Target lattice parameter c for CoI2 (CdI2 type): search over pressure

The question for CoI2 (CdI2 type) is which pressure gives a lattice parameter c of 5.9547 Å within 0.0100 Å. Runs with rev-vdW-DF2 in VASP settle it. Calculations can be done at 0, 0.5, 1 and 2 GPa only, which sets the resolution of the answer.

The first run, at 0 GPa, gives 6.2427 Å. Setting 1 GPa is tried next and gives 6.0745 Å. The choice follows from the last result being too high, since pressure usually shortens the lattice parameters. A straight line through the last two runs reaches the target at about 1.71 GPa. The nearest available setting is 2 GPa, which gives 5.9556 Å. The result is close enough to 5.9547 Å, and no further runs are needed.

The runs from this report are summarised below in the order they were made.

```
pressure (GPa)	c (Å)
0	6.2427
1	6.0745
2	5.9556
```